### Search over biaxial strain in the (0001) plane for a target density in TiSnS4 (P-3m1)

We search for the biaxial strain in the (0001) plane at which the density of TiSnS4 (P-3m1) reaches 4.07 g/cm³ within 0.01 g/cm³, computing each run with SevenNet-0+D3(BJ) in SevenNet. Runs are possible only at -1.6, -0.8, 0, +0.8 and +1.6 %, and the search therefore stays within this set.

At +1.6 %, the first calculation yields 3.95 g/cm³. The current value is too low. Since stretching a crystal usually lowers its density, the search moves to 0 %, which gives 4.03 g/cm³. Drawing a straight line through the last two results, we expect the target at about −0.80 %. The run at −0.8 %, the nearest setting, yields 4.07 g/cm³. That meets the tolerance, so no further run is needed.